### Tuning the mean nearest-neighbour distance of ZnAl2O4 (spinel) through the biaxial strain in the (001) plane

The mean nearest-neighbour distance of ZnAl2O4 (spinel) should come to 1.904 Å, within 0.001 Å. I searched for the biaxial strain in the (001) plane that does this, using PET-OMAD-S+D3(BJ) in UPET. Keep in mind that the settings are limited to -2.4, -1.6, -0.8 and 0 %.

At 0 %, the result was 1.912 Å. The value is too high. From physics, stretching a crystal usually moves its atoms apart. So the next run uses -1.6 %. The result is 1.897 Å. A linear estimate from the last two runs puts the target near -0.85 %. I used -0.8 %, the closest setting available. The result was 1.904 Å. This lies within the tolerance of the target. The search took three runs.